The question here is at which biaxial strain in the (010) plane the density of PdPtSi2 (P2_1/m) reaches 9.90 g/cm³, within 0.01 g/cm³. I answer it with calculations using PET-OMAD-S in UPET. The calculations can be set up at 0, +1.2, +2.4 and +3.6 %, and at no other settings.

I start at 0 %, which gives 10.09 g/cm³. So far the result is too high. It is known that stretching a crystal usually lowers its density. That points to +2.4 % as the next setting, and it gives 9.96 g/cm³. A linear estimate from the last two points puts the target near +3.5 %. I run at +3.6 %, the closest setting, and get 9.90 g/cm³. The target of 9.90 g/cm³ is now met within the tolerance, so the search ends after three runs.